# Target minimum direct gap: a search among crystals that contain phosphorus

The question is which of 12 crystals that contain phosphorus has a minimum direct gap of 4.92 eV, within 0.09 eV. We calculate the minimum direct gap one candidate at a time with GAM in VASP.

We already have the mean atomic mass for all candidates, as shown in the table.

```
candidate,structure,mean atomic mass (u)
ZnGeP2,I-42d,49.99
GaIn6P7,R3,69.68
Al5Sb3P2,R3m,56.21
Al6Sb2AsP3,P3m1,47.77
AlIn4P5,I-4m2,64.11
MgSiP2,I-42d,28.58
YP5,P2_1/m,40.63
MgPbP2,I-42d,73.36
AgPN2,I-42d,41.71
Mg3PN,Pm-3m,23.58
NaPN2,I-42d,20.49
CuPN2,I-42d,30.63
```

The choice is guided by earlier results for crystals that contain phosphorus, where a higher mean atomic mass usually came with a smaller minimum direct gap.

We start with MgSiP2. Its minimum direct gap is 1.84 eV. The result is below target, so a lower mean atomic mass is called for. NaPN2 has 20.49 u and comes out at 4.97 eV. This is the crystal we were looking for, so the search stops after two runs.